Out of 11 films with (110) faces that contain phosphorus, I want one whose work function comes to 4.67 eV within 0.04 eV. The calculations use PBEsol in GPAW, and I do them for one candidate at a time.

I collected the mean nearest-neighbour distance of the candidates from earlier calculations in the following table.

```json
[
  {"candidate": "RuP2(110)", "crystal structure": "Pnnm", "film": "7.7 Å", "mean nearest-neighbour distance (Å)": 2.3156},
  {"candidate": "AgAsPI(110)", "crystal structure": "Pmm2", "film": "8.2 Å", "mean nearest-neighbour distance (Å)": 2.4400},
  {"candidate": "WP(110)", "crystal structure": "I4_1md", "film": "6.8 Å", "mean nearest-neighbour distance (Å)": 2.3552},
  {"candidate": "BP(110)", "crystal structure": "zinc blende", "film": "4.8 Å", "mean nearest-neighbour distance (Å)": 1.9225},
  {"candidate": "TaNbP2(110)", "crystal structure": "Pmm2", "film": "3.5 Å", "mean nearest-neighbour distance (Å)": 2.4472},
  {"candidate": "Al5Sb2P3(110)", "crystal structure": "–", "film": "10 Å, Sb at the surface", "mean nearest-neighbour distance (Å)": 2.3888},
  {"candidate": "RhPSe(110)", "crystal structure": "P2_13", "film": "8.2 Å", "mean nearest-neighbour distance (Å)": 2.2916},
  {"candidate": "NbP(110)", "crystal structure": "I4_1md", "film": "7.0 Å", "mean nearest-neighbour distance (Å)": 2.4478},
  {"candidate": "TaP(110)", "crystal structure": "I4_1md", "film": "7.0 Å", "mean nearest-neighbour distance (Å)": 2.4455},
  {"candidate": "InP(110)", "crystal structure": "rock salt", "film": "9.7 Å", "mean nearest-neighbour distance (Å)": 2.6558},
  {"candidate": "ScP(110)", "crystal structure": "rock salt", "film": "7.4 Å", "mean nearest-neighbour distance (Å)": 2.5523}
]
```

Earlier results for films with (110) faces that contain phosphorus show that those with a larger mean nearest-neighbour distance mostly have a smaller work function. This relation guides the choice among the candidates.

1. First run: ScP(110), giving 4.20 eV.
2. Since the result is below the target, I picked a crystal with a smaller mean nearest-neighbour distance: Al5Sb2P3(110), at 2.3888 Å. It gives 4.38 eV.
3. Below the target, so next comes RhPSe(110), whose mean nearest-neighbour distance is smaller at 2.2916 Å. It gives 4.65 eV.

This crystal meets the criterion, so I stopped after three runs.